A crystal with a density of 3.239 g/cm³, within 0.100 g/cm³, is sought among 13 crystals of space group Pmmm that contain sulfur. One candidate at a time is calculated with PBEsol in VASP.

The mean atomic mass of each candidate is already known and is listed below.

| candidate | mean atomic mass (u) |
|---|---|
| LiInS2 | 46.47 |
| AgSbS2 | 73.44 |
| Ge4TeSeS2 | 70.15 |
| HfSn3S8 | 65.92 |
| ZrHf3S8 | 73.60 |
| Cd8Te7S | 114.03 |
| Pb4TeSeS2 | 137.44 |
| Cd4Se3S | 89.83 |
| Cd2Sn2TeS3 | 85.75 |
| Hg8Te7S | 158.12 |
| CdHg2SnS4 | 95.07 |
| MnGe3S4 | 50.13 |
| NiPtS2 | 79.47 |

Among crystals of space group Pmmm that contain sulfur, a higher mean atomic mass mostly goes with a higher density. This is known from earlier results. We use it to choose the next candidate.

1. The first candidate is CdHg2SnS4, with a density of 7.556 g/cm³.
2. Since the value is too high, LiInS2 is taken next for its lower mean atomic mass of 46.47 u. The result is 3.200 g/cm³.

This value is within the tolerance. The search ends with this crystal, after two runs.